### Biaxial strain in the (0001) plane as a handle on the volume per atom of MgZnSn2O6 (R3)

At which biaxial strain in the (0001) plane does the volume per atom of MgZnSn2O6 (R3) reach 11.804 Å³, to within 0.030 Å³? We answer this with MACE-MPA-0 calculations in MACE 0.3.16. Only the settings -2.4, -1.2, 0, +1.2 and +2.4 % are available for runs.

At +1.2 %, the first result is 11.969 Å³. Because stretching a crystal usually gives it more volume, a value that is too high calls for 0 % next. This run gives 11.794 Å³. That is within the tolerance, which ends the search after two runs.